The question here is at which pressure the band gap of LaYGa2O6 (R32) reaches 3.83 eV, within 0.06 eV, and calculations with PBEsol in GPAW 26.7.0 are used to answer it. The crystal structures used here had been relaxed beforehand with PBE. At our disposal are runs at the settings 0, 5, 10 and 15 GPa and at no others, and it is within this set that the answer has to be found.

Starting at 15 GPa, one obtains 4.24 eV. The search began at an end of the available settings, where the result proved too high. With every remaining option on the opposite side, the natural next step was 5 GPa, and it produced 3.72 eV.

The results at 5 GPa and 15 GPa enclose the target, and the run at 10 GPa, between these settings, gives 4.00 eV. The search therefore stops here. The target value 3.83 eV lies between the results for the adjacent settings 5 GPa and 10 GPa, but both miss it by more than the tolerance allows. The better of the two is 5 GPa, with 3.72 eV, while a straight line through both results meets the target at approximately 7.0 GPa.